Among 8 lead-doped crystals that contain antimony, one was sought with a substitution energy of 0.84 eV, within 0.06 eV. The PET-MAD-S 1.6+D3(BJ) calculations, run in UPET 0.3.1, took one candidate at a time.

Previous calculations supplied the starting point, namely the distance to the site's neighbours of each candidate, listed here.

\begin{tabular}{lrrr}
\hline
candidate & crystal structure & defect & mean distance to neighbours (Å) \\
\hline
SbI3 & R-3 & Pb-doped, cell of 32 atoms & 3.18 \\
Al3GaSb3As & R3m & Pb-doped, cell of 32 atoms & 2.85 \\
Bi2Sb2Te5Se & P-1 & Pb-doped, cell of 30 atoms & 3.15 \\
GaIn4Sb3As2 & Cm & Pb-doped, cell of 30 atoms & 2.85 \\
RuSb2 & Pnnm & Pb-doped, cell of 24 atoms & 2.91 \\
GaSb & zinc blende & Pb-doped, cell of 32 atoms & 2.88 \\
Ga3In3Sb4P2 & C222 & Pb-doped, cell of 24 atoms & 2.86 \\
Ga5SbAs4 & R3m & Pb-doped, cell of 30 atoms & 2.69 \\
\hline
\end{tabular}

Previous calculations on lead-doped crystals that contain antimony had shown a tendency for the substitution energy to be lower when the distance to the site's neighbours was larger. That tendency guided which candidate came next. The search began with Pb-doped Ga3In3Sb4P2, which gave 0.97 eV. That was too high, so the next candidate had a larger distance to the site's neighbours: Pb-doped GaSb, with 2.88 Å. It gave 1.10 eV. Pb-doped GaSb went against the rule of thumb and moved the result away from the target. Other factors besides the distance to the site's neighbours were at work, and the search continued. Since the value was above the target, Pb-doped Bi2Sb2Te5Se was tried next, with a larger distance to the site's neighbours of 3.15 Å. The result was −0.28 eV. Fitting a straight line to the two latest results gave a distance to the site's neighbours of about 2.93 Å. The nearest remaining candidate, Pb-doped RuSb2 with 2.91 Å, yielded 0.86 eV. With that result, the search had found its crystal after four runs.